The question here is at which strain along [100] under uniaxial stress the maximum atomic spin moment of MoSn2S6 (C2/m) reaches 0.50 μB, within 0.01 μB, and calculations with rev-vdW-DF2 in VASP 6.6.1 are used to answer it. Runs are possible at no settings other than -2, -1, 0, +1 and +2 %, so the question can be answered only to within the spacing of this set.

The first run, at 0 %, gives 0.52 μB. The value is above the target, and a single run leaves open which way to go. A further run is therefore made at −1 %, with the result 0.54 μB.

A linear estimate from the last two results places the target at about +1.0 %, so the next run is made at +1 %, the closest setting available, and gives 0.50 μB. The result falls within the tolerance of the target, and the search is complete after three runs.